Here's the question. We have 9 crystals of space group I-4m2 that contain boron. Which one has an elastic constant C13 of 197.63 GPa, within 6.00 GPa? We calculate the elastic constant C13 with PET-OMat-S in UPET, one candidate at a time. Earlier calculations gave the mean nearest-neighbour distance for every candidate. The table lists them.

| candidate | mean nearest-neighbour distance (Å) |
|---|---|
| CoRuB2 | 1.9787 |
| AlB2AsP2 | 2.0965 |
| In2BSb2As | 2.5335 |
| GaB2SbAs2 | 2.2371 |
| FePdB2 | 2.0049 |
| In2BP3 | 2.3250 |
| InB2AsP2 | 2.1283 |
| In2BAsP2 | 2.3562 |
| Ga2BAsP2 | 2.2414 |

In crystals of space group I-4m2 that contain boron, earlier results link the two the other way round. A larger mean nearest-neighbour distance mostly means a lower elastic constant C13. We let that steer the choice.

We start with InB2AsP2. Its elastic constant C13 comes out at 69.68 GPa.

Too low. So next we want a smaller mean nearest-neighbour distance. That's CoRuB2, at 1.9787 Å. It gives 234.62 GPa.

From the last two points, a straight line gives a mean nearest-neighbour distance of roughly 2.0122 Å. FePdB2 is closest among the rest, at 2.0049 Å. We get 195.81 GPa.

That is close enough to 197.63 GPa. We are done after three runs.